**Lead-doped crystals screened for substitution energy**

We calculate the substitution energy of 11 lead-doped crystals one after the other with PET-OMat-S+D3(BJ) in UPET, until a value lies within 0.20 eV of 7.03 eV.

The table below lists the distance to the site's neighbours of every candidate, taken from earlier calculations.

| candidate | crystal structure | defect | mean distance to neighbours (Å) |
|---|---|---|---|
| ZnS | P6_3mc | Pb-doped, cell of 32 atoms | 2.712 |
| AlGa4As5 | I-4 | Pb-doped, cell of 40 atoms | 2.707 |
| NaSrIn3P4 | P-43m | Pb-doped, cell of 36 atoms | 2.663 |
| Sr2GeS4 | P2_1/m | Pb-doped, cell of 28 atoms | 3.007 |
| Sc2AlGaO6 | R3 | Pb-doped, cell of 40 atoms | 2.240 |
| AlIn5As6 | Cm | Pb-doped, cell of 48 atoms | 2.722 |
| SrF2 | I4/mmm | Pb-doped, −2.25% biaxial strain in the (001) plane, cell of 24 atoms | 2.529 |
| Ga4TeSe2S | P3m1 | Pb-doped, cell of 32 atoms | 2.733 |
| Sc2InN3 | Immm | Pb-doped, cell of 30 atoms | 2.370 |
| Ga3InSe4 | P3m1 | Pb-doped, cell of 32 atoms | 2.747 |
| Ba3HfTi2O9 | Pmm2 | Pb-doped, cell of 30 atoms | 2.917 |

Among lead-doped crystals, a larger distance to the site's neighbours has mostly gone with a lower substitution energy in earlier results, and the search uses this as a guide. The first candidate is Pb-doped Ga4TeSe2S, with a substitution energy of 1.38 eV. The result falls short of the target. Moving to a smaller distance to the site's neighbours, we take Pb-doped Sc2AlGaO6 (2.240 Å), which gives 6.95 eV. The search therefore ends: this is the crystal sought.